Goal: a Fermi velocity of 3.04 ×10⁵ m/s (tolerance 0.01 ×10⁵ m/s) for NiPdO2 (R-3m), by adjusting the biaxial strain in the (0001) plane. Method: r2SCAN+SOC in the unnamed code. The available settings are limited to -1, -0.5, 0, +0.5 and +1 %, and I have no runs at any other value.

Starting point: 0 %, result 3.07 ×10⁵ m/s.

The value is above the target. To find the direction, I tried +0.5 %, which gave 3.04 ×10⁵ m/s.

The result lies within the tolerance of the target, so no further runs are needed.